A search over pressure for a given volume per atom in Ge (diamond)

The aim here is a volume per atom of 22.82 Å³ for Ge (diamond), accurate to 0.10 Å³, and the setting to vary is the pressure. All runs use PBE in CP2K 2026.2. We should keep in mind that runs can only be made at the following settings: 0, 2, 4 and 8 GPa.

The first calculation is done at 0 GPa. It gives 24.18 Å³. The value so far is too high. Since pressure lowers the volume per atom, the next setting should lie on the side this indicates, and so we take 4 GPa, which gives 22.76 Å³. The result is close enough to the target of 22.82 Å³, and no further runs are needed. An interpolation between the runs places exactly 22.82 Å³ at roughly 3.83 GPa.